This section determines the biaxial strain in the (001) plane at which GaAs (zinc blende) attains a volume per atom of 23.31 Å³, within 0.04 Å³, using GFN1-xTB calculations carried out in tblite. Calculations are available at -3, -2, -1 and 0 % and at no other settings.

The search opens with a run at 0 %, which gives 24.09 Å³. With the current result too high, the next step follows from the fact that stretching a crystal usually gives it more volume. That step is -1 %, and its value is 23.85 Å³. Fitting a straight line to the last two runs gives an estimate of about -3.3 % for the target. With -3 % as the nearest available setting, the result is 23.30 Å³. With 23.30 Å³ at -3 %, the target of 23.31 Å³ is reached within the tolerance. The search took three runs.